Among 9 crystals that contain aluminium, one with a formation energy of -0.5555 eV/atom, within 0.0200 eV/atom, is sought. Candidates are calculated one at a time with PBE+D4 in CP2K. Earlier calculations provide the mean nearest-neighbour distance of every candidate, listed below.

```
candidate,structure,mean nearest-neighbour distance (Å)
Al3Ga4Sb3N4,Cm,2.10
AlGa3Bi2As2,Cm,2.54
Al2GaInN4,Pm,1.92
Al3Ga2InP6,Cm,2.37
Al2GaIn2Sb5,Cm,2.70
Al3Ga3SbN5,Cm,1.97
Al3Ga4As3N4,Cm,2.04
Al3Ga4P3N4,Cm,2.02
Al2CuAg,Pmm2,2.65
```

For crystals that contain aluminium, earlier results link a larger mean nearest-neighbour distance mostly to a higher formation energy. The search uses this to choose candidates. The first candidate is Al2CuAg, with a formation energy of -0.0486 eV/atom. Since the value is too high, the search moves to a smaller mean nearest-neighbour distance: Al3Ga4Sb3N4 (2.10 Å), giving -0.3330 eV/atom. This is too high, so a crystal with a smaller mean nearest-neighbour distance comes next: Al3Ga3SbN5, with 1.97 Å. It gives -0.5679 eV/atom. With the result inside the tolerance of the target, this crystal is the one sought. The search took three runs.